**Matching a target shear modulus within a set of crystals that contain arsenic**

Among 15 crystals that contain arsenic, the goal is a shear modulus of 26.93 GPa, within 0.70 GPa. Candidates are calculated individually with PET-OMAD-S using UPET 0.3.1.

The table below lists the formation energy of each candidate, as known from earlier calculations.

| candidate | formation energy (eV/atom) |
|---|---|
| In3SbAsP (P3m1) | -0.123 |
| MgGeAs2 (I-42d) | -0.233 |
| Ga2In4AsP5 (Pm) | -0.246 |
| Bi4Sb3As (R3m) | 0.001 |
| Nb5VAs2 (P-4m2) | -0.369 |
| AlIn4As4P (Cm) | -0.243 |
| MgSiSbAs (I2_12_12_1) | -0.135 |
| Ga3SbAsP (Imm2) | -0.242 |
| In6Sb2AsP3 (P3m1) | -0.118 |
| Al4As3P (I-42m) | -0.464 |
| Al2In4Sb3As3 (Pmm2) | -0.155 |
| Al5In2Sb2As5 (R3m) | -0.252 |
| AlGaBiAs (I2_12_12_1) | -0.110 |
| Al2GaAs2P (P3m1) | -0.429 |
| Ga2In4As3P3 (Cm) | -0.230 |

In crystals that contain arsenic, the formation energy and shear modulus have tended to move in opposite directions in earlier results: a higher formation energy mostly means a lower shear modulus. That guides the search. I started with Al4As3P, whose shear modulus comes out as 37.35 GPa. Since the result is too high, I moved to a crystal with a higher formation energy, namely Nb5VAs2 (-0.369 eV/atom), which gives 79.65 GPa. Against the trend, Nb5VAs2 ends up further from the target. That means the formation energy does not account for everything. Since the result is too high, I moved to a crystal with a higher formation energy, namely Bi4Sb3As (0.001 eV/atom), which gives 21.26 GPa. That falls short, so the next candidate is AlGaBiAs, with a lower formation energy of -0.110 eV/atom. Its result is 27.13 GPa. This crystal matches the target within tolerance, which ends the search.